The target is a lattice parameter a of 6.1351 Å for KCl (rock salt), with a tolerance of 0.0200 Å. The setting varied is pressure. Each run is a MACE-MPA-0 calculation in MACE. The settings that can be computed are 0, 1, 2, 3 and 4 GPa.

The first run, at 0 GPa, gives 6.3962 Å.
The value so far is too high. It is known that pressure usually shortens the lattice parameters. The next setting is therefore 1 GPa. It gives 6.2803 Å.
By a straight line through the last two results, the target lies at about 2.3 GPa. 2 GPa is the nearest setting that can be used. It gives 6.1843 Å.
Not far enough yet. The next setting is 4 GPa, further in the same direction. It gives 6.0324 Å.
The last two points, joined by a straight line, meet the target at about 2.6 GPa. The closest setting on offer is 3 GPa. There the value is 6.1019 Å.
The target of 6.1351 Å is bracketed by 2 GPa and 3 GPa. These are adjacent settings. Neither result lies within the tolerance. 3 GPa gives the closest value, 6.1019 Å. On a straight line between the two, the target is reached at about 2.6 GPa.